The question for InN (zinc blende) is at which biaxial strain in the (001) plane its density reaches 6.737 g/cm³, within 0.008 g/cm³. We are answering it with PBE+D3(BJ) calculations in CP2K 2026.2. Runs are only possible at -3, -2, -1 and 0 %.

First up is the run at 0 %, which gives 6.689 g/cm³.

So far the result is too low. Since stretching a crystal usually lowers its density, we moved to -1 % next, and that gave 6.736 g/cm³.

This meets the target of 6.737 g/cm³ within the tolerance, and the search is finished.